Aim: the biaxial strain in the (110) plane that brings the volume per atom of ZnCo2S4 (spinel) to 15.23 Å³, within 0.03 Å³. Method: PBEsol in VASP. I can run the calculations only at the following settings: -1.2, 0, +1.2 and +2.4 %.

I start at −1.2 %. The result is 15.01 Å³.

So far the value is too low. It is known that stretching a crystal usually gives it more volume. I therefore choose 0 % as the next setting and obtain 15.23 Å³. The result lies within the tolerance. I end the search after two runs.